**Which of the crystals that contain oxygen has the band gap we want?**

Which of 10 crystals that contain oxygen has a band gap of 3.423 eV, within 0.200 eV? I calculate the band gap with G0W0@PBE in VASP, one candidate at a time. All calculations start from structures relaxed with another method, PBEsol.

The mean atomic mass of each candidate is already known and listed below.

```
candidate         mean atomic mass (u)
LaAlO3 (Imma)                       43
YGa2InO6 (P-3m1)                    44
Si2SnO6 (C2)                        30
ScHO2 (Pmn2_1)                      19
Li2HfMoO6 (R3)                      38
LiBe2BO3F2 (R32)                    14
MgZnGeSnO6 (R3)                     38
LaYIn2O6 (P3m1)                     55
CdSiO3 (Cm)                         38
KNa2CuO2 (I4mm)                     30
```

To pick candidates, I rely on what earlier results show for crystals that contain oxygen: those with a higher mean atomic mass mostly have a smaller band gap.

1. For Si2SnO6, the first candidate, I get a band gap of 6.075 eV.
2. The result is above the target. I therefore choose YGa2InO6, with a higher mean atomic mass of 44 u, and get 3.410 eV.

This is the crystal I was looking for, so the search ends after two runs.